### Selecting among crystals of space group Pn-3m by their density

Using MACE-MPA-0 in MACE, we went through 12 crystals of space group Pn-3m one candidate at a time, looking for one with a density of 5.343 g/cm³, within 0.200 g/cm³. The mean atomic mass of each candidate is already available, as the following table shows.

```
candidate,mean atomic mass (u)
Ru2Si3Ge,59.8
Rb3LiO2,49.2
LiCu3O2,38.3
Sn3P2,83.6
Hg2O,139.1
Sn3As2,101.2
K3LiO2,26.0
Na3LiO2,18.0
Cd3P2,79.8
Mg3Bi2,98.2
Cu2S,53.1
Mg3Sb2,63.3
```

In earlier results for crystals of space group Pn-3m, candidates with a higher mean atomic mass mostly also had a higher density, so we let the mean atomic mass steer the search.

Calculating Na3LiO2 first, we find a density of 2.242 g/cm³. The value lies below the target, so we move to Cd3P2, whose higher mean atomic mass of 79.8 u should help. It gives 5.365 g/cm³. This meets the target of 5.343 g/cm³ within the tolerance, so the search ends with this crystal.